The aim of this search is to find the biaxial strain in its plane at which the minimum optical phonon frequency of AgBiPCl (single layer) reaches 49.70 cm⁻¹, within 0.40 cm⁻¹. The question is answered with LDA calculations in SIESTA 5.4.2. Only the settings -1, 0, +1 and +2 % are available for the runs.

The first calculation, at 0 %, gives 51.33 cm⁻¹.

The result so far is too high, but with only one point the direction of change is not yet known. A second run at +1 % gives 49.56 cm⁻¹.

With this result the target of 49.70 cm⁻¹ is met within the tolerance, and the search ends.

If the results are interpolated, the setting for exactly 49.70 cm⁻¹ comes out at roughly +0.92 %.